This problem asks for the share of Li replaced by Na that brings the density of Li2O (antifluorite) to 2.070 g/cm³, within 0.020 g/cm³. Each run is a PET-OMAD-S calculation in UPET 0.3.1. Runs are possible at 0, 25, 50, 87.5 and 100 %, and at no intermediate or other setting.

Starting at 25 %, the calculation gives 2.115 g/cm³. The value is too high, but the direction in which to move is not yet known. A second run is therefore made at 87.5 %, giving 2.382 g/cm³. The change was in the wrong direction. A run on the other side, at 0 %, yields 2.067 g/cm³. This is within the tolerance, and the search ends here. Interpolated between the runs, the value 2.070 g/cm³ itself lies at about 1.6 %.